The task is to find, among 12 crystals of space group Fd-3m, a crystal with a mean nearest-neighbour distance of 2.06 Å, to within 0.03 Å, calculating one candidate at a time with PBEsol in VASP. We already know the mean atomic mass of all the candidates:

| candidate | mean atomic mass (u) |
|---|---|
| Fe3C4 | 30.80 |
| Co | 58.93 |
| Zr3ZnCu2 | 77.69 |
| RbW2O6 | 61.02 |
| Sn3N4 | 58.88 |
| Sc2Zr2O7 | 34.94 |
| Os2As2O7 | 58.39 |
| Ni3O4 | 34.30 |
| CsW2O6 | 66.29 |
| Ge2Bi2O7 | 61.38 |
| NaIn | 68.91 |
| Y2Ge2O7 | 39.55 |

What guides the choice is a trend in earlier results for crystals of space group Fd-3m: where the mean atomic mass is higher, the mean nearest-neighbour distance is mostly larger too.

1. First up is Fe3C4, which gives 1.83 Å.
2. The value is too low. The next choice is therefore Y2Ge2O7, which has a higher mean atomic mass of 39.55 u, and its result is 1.98 Å.
3. Since that is too low, Os2As2O7, with a higher mean atomic mass of 58.39 u, is next. Result: 2.01 Å.
4. We're below the target, so we pick RbW2O6, whose mean atomic mass of 61.02 u is higher. That gives 2.08 Å.

So this is the crystal we were looking for.